Data for LiAlO2 (R-3m): minimum direct gap against biaxial strain in the (0001) plane

For LiAlO2 (R-3m), the biaxial strain in the (0001) plane is to be found at which the minimum direct gap equals 6.58 eV to within 0.02 eV. The question is answered by calculations with WC, using FLEUR. Prior to these calculations, all structures were relaxed with PBEsol. No settings other than -1, -0.5, 0, +0.5 and +1 % were considered in the calculations.

At 0 %, the first run yields 6.50 eV. The value is too low. Since one run does not show which way to go, a second run is made at −0.5 %. It gives 6.59 eV. The deviation from the target is within the tolerance. The search was therefore closed.